We look for a crystal among 13 crystals of space group R3m that contain selenium with a band gap of 1.9 eV, to within 0.1 eV. Each candidate is calculated separately, using HSE06+D3(BJ) in VASP 6.6.1. The crystal structures were relaxed beforehand with r2SCAN+D3(BJ), a different method from the one used for these values.

The following table gives the known mean atomic mass of each candidate.

```json
[
  {"candidate": "InBi3Se6", "mean atomic mass (u)": 121.6},
  {"candidate": "Ga2TeSe", "mean atomic mass (u)": 86.5},
  {"candidate": "Bi2Se3", "mean atomic mass (u)": 131.0},
  {"candidate": "NbVSe4", "mean atomic mass (u)": 76.6},
  {"candidate": "TaSe2", "mean atomic mass (u)": 113.0},
  {"candidate": "In2TeSe", "mean atomic mass (u)": 109.1},
  {"candidate": "VSe2", "mean atomic mass (u)": 69.6},
  {"candidate": "Al2TeSe", "mean atomic mass (u)": 65.1},
  {"candidate": "AlSe", "mean atomic mass (u)": 53.0},
  {"candidate": "Ga2SeS", "mean atomic mass (u)": 62.6},
  {"candidate": "GaSe", "mean atomic mass (u)": 74.3},
  {"candidate": "InSe", "mean atomic mass (u)": 96.9},
  {"candidate": "MoSeS", "mean atomic mass (u)": 69.0}
]
```

In earlier results for crystals of space group R3m that contain selenium, the band gap has mostly been smaller where the mean atomic mass is higher, so the mean atomic mass serves as a guide for picking candidates. Our first calculation, for InSe, gives a band gap of 1.2 eV. That is too low, so the next candidate has a lower mean atomic mass: GaSe, with 74.3 u. It gives 1.9 eV. Its result is within the tolerance, so the search stops here with this crystal as the answer.